For WSi2 (I4/mmm), the aim is a distance to the site's neighbours of 2.6327 Å, within 0.0020 Å, by adjusting the share of Si replaced by Ga. Each run is calculated with SevenNet-l3i5 in SevenNet. Calculations are available only at 0, 5.56, 10 and 25 %.

The first run, at 25 %, gives 2.6703 Å. The value from the first run, made at an extreme setting, exceeds the target. With the search thus confined to one side, 10 % follows and gives 2.6677 Å.

Since the last step fell short in the right direction, the next run goes on to 5.56 % and gives 2.6525 Å. The direction was right but the step too small, so 0 % is tried next, giving 2.6331 Å. The search thus ends after four runs, the target of 2.6327 Å being met within the tolerance.

The following table gives all runs in the order of their execution.

| share replaced (%) | mean distance to neighbours (Å) |
|---|---|
| 25 | 2.6703 |
| 10 | 2.6677 |
| 5.56 | 2.6525 |
| 0 | 2.6331 |